# Finding the right mean nearest-neighbour distance among crystals that contain cobalt

The task: among 15 crystals that contain cobalt, find one whose mean nearest-neighbour distance is 2.295 Å, within 0.010 Å. We run LDA in VASP for one crystal at a time.

Each candidate comes with a known mean atomic mass, listed here:

| candidate | mean atomic mass (u) |
|---|---|
| CoWSi (P3_112) | 90 |
| CoNi3Ge8 (P4/mmm) | 68 |
| CoNiGe4 (R-3m) | 68 |
| FeCoPt2B4 (Pm) | 69 |
| TaNb3Co12 (R-3m) | 73 |
| Fe3CoPd8 (P2/m) | 90 |
| TiCoCu2 (P4mm) | 58 |
| Fe5Co6Pt (Pmmm) | 69 |
| Ta3Co8Mo (P3m1) | 93 |
| La2CoAuSb4 (P-4m2) | 128 |
| Al2CoRh (P4/mmm) | 54 |
| MnFeCoSi (F-43m) | 49 |
| TaCo2Ir (P4/mmm) | 123 |
| Fe2CoNi2Pd3 (Pmmm) | 76 |
| CoNi2Si6 (Cmmm) | 38 |

Earlier results give us a rule of thumb for crystals that contain cobalt. When the mean atomic mass is higher, the mean nearest-neighbour distance is mostly larger too. This guides which candidate we try.

We begin with Fe5Co6Pt and get 2.383 Å.

This is too high, so we go to a crystal with a lower mean atomic mass. That is TiCoCu2, with 58 u. Its result is 2.424 Å.

The rule of thumb fails for TiCoCu2. Its result is further from the target. Other things matter besides the mean atomic mass. We go on. We are above the target. So we look for a lower mean atomic mass. MnFeCoSi, at 49 u, gives 2.375 Å.

The result is too high. We move to a lower mean atomic mass and take CoNi2Si6 (38 u). It gives 2.289 Å.

That is close enough to 2.295 Å. This crystal is the one we wanted.